# Selection of a crystal by formation energy from crystals that contain indium

Which of 12 crystals that contain indium has a formation energy of -0.320 eV/atom, within 0.060 eV/atom? The formation energy is calculated with LDA in the unnamed code, one candidate at a time. Candidates, with their mean atomic mass as already known:

\begin{tabular}{lr}
\hline
candidate & mean atomic mass (u) \\
\hline
Ga2In2N3F3 (R3) & 46.8 \\
Sc3GaInN5 (R3m) & 38.9 \\
Al3Ga4InSb8 (R3m) & 90.5 \\
GaInSeS (R3m) & 73.9 \\
In3Ni (P6\_3/mmc) & 100.8 \\
In4AsP3 (P-43m) & 78.4 \\
InMo3Se3 (P6\_3/m) & 91.4 \\
Ga2InP3 (Cc) & 57.9 \\
GaInSbAs (R3m) & 95.3 \\
InAlN2 (P3m1) & 42.5 \\
In2NiCu7Ag2 (Pmm2) & 79.1 \\
In2SiSnO6 (I4/m) & 47.2 \\
\hline
\end{tabular}

The choice of the next candidate follows a trend from earlier results for crystals that contain indium: where the mean atomic mass is higher, the formation energy is mostly higher as well.

For In2NiCu7Ag2, the first candidate, the formation energy is 0.067 eV/atom. Since the value is above the target, the search moves to a lower mean atomic mass. Ga2InP3, at 57.9 u, yields -0.337 eV/atom. The crystal meets the criterion, so no further candidate is needed. Total: two runs.